The question addressed here is at which shear strain between [001] and [110] the mean nearest-neighbour distance of BaTiO3 (cubic perovskite) comes to 2.175 Å, allowing a deviation of 0.001 Å. Calculations with PBE, run in CP2K, are used to answer it. Because runs are possible only at 0, +1.8, +3.6 and +5.4 %, any setting outside this list lies beyond what the data set can address.

Starting at 0 %, the value obtained is 2.182 Å. The search began at one end of the settings, where the result turned out too high. Only one direction was left open after that, and the following run, at +1.8 %, gave 2.178 Å. A straight line through the last two runs reaches the target at about +3.2 %. The nearest available setting is +3.6 %, and the run there gives 2.175 Å. With this the search was complete, since the result is within the tolerance.